This section searches 10 crystals of space group P3m1 for a maximum zone-centre phonon frequency without LO shift of 307.04 cm⁻¹ within 10.00 cm⁻¹. Each candidate is calculated in turn with PET-OMat-S+D3(BJ) in UPET 0.3.1.

Previous calculations already determine the mean nearest-neighbour distance for every candidate, which the table summarises.

```
candidate    mean nearest-neighbour distance (Å)
GeSeS                                      2.480
SiSeS                                      2.369
MgZnO2                                     1.981
Zn2SeS                                     2.361
Ga3AsN4                                    1.960
MgZnTe2                                    2.677
SnSeS                                      2.656
Ca2SbI                                     3.074
Al4SeS3                                    2.348
AlGa2In3As6                                2.520
```

For crystals of space group P3m1, earlier results link a larger mean nearest-neighbour distance to a mostly lower maximum zone-centre phonon frequency without LO shift, and the search relies on this link.

We begin with Al4SeS3, which gives 482.57 cm⁻¹. We continue with SnSeS, whose mean nearest-neighbour distance is larger at 2.656 Å, because the last result is too high. This yields 308.19 cm⁻¹. The result matches the target within the tolerance, which identifies this crystal as the one sought.